## Finding the volume per atom that gives Ca2C (antifluorite) a wanted pressure

Question: what volume per atom gives Ca2C (antifluorite) a pressure of 2.1 GPa, within 0.4 GPa? Runs at several settings with r2SCAN in VASP answer it. The available settings are 19.19, 19.803, 20.415, 21.028 and 21.64 Å³. Runs at other values are not possible.

Starting at 21.028 Å³, the value comes out as -1.3 GPa. So far the result is too low. From physics we know that a smaller volume means a higher pressure. Following that, the next run is at 19.803 Å³, which gives 2.3 GPa.

Since this lies within the tolerance, the setting is accepted and the search ends. If the runs are interpolated, the value 2.1 GPa is reached at roughly 19.871 Å³.